Here the target is an elastic constant C13 of 43.01 GPa, within 3.00 GPa. There are 12 crystals of space group R-3 to choose from. We work through them one at a time with PET-OMat-S in UPET.

Each candidate's volume per atom is already known from earlier work. Here they are.

| candidate | volume per atom (Å³) |
|---|---|
| Cr2Te3 | 25.3 |
| Li2TaSbO6 | 10.8 |
| Li2BiSbS6 | 22.6 |
| AlFeBi2O6 | 12.0 |
| MgTiSe3 | 22.6 |
| Ba2TaSbS6 | 25.8 |
| NbAl10Co | 15.5 |
| TaW6 | 16.4 |
| HfPdO3 | 12.8 |
| MnFeC2O6 | 10.5 |
| Ba2TaPS6 | 23.2 |
| Li8TaO6 | 8.9 |

We use a rule from earlier results for crystals of space group R-3. A larger volume per atom usually comes with a lower elastic constant C13. This guides the choice.

Our first choice is TaW6. The calculation gives 205.35 GPa. That is too high. So we pick a crystal with a larger volume per atom: Ba2TaSbS6, whose volume per atom is 25.8 Å³. It gives 41.97 GPa. That matches 43.01 GPa. The search ends after two runs.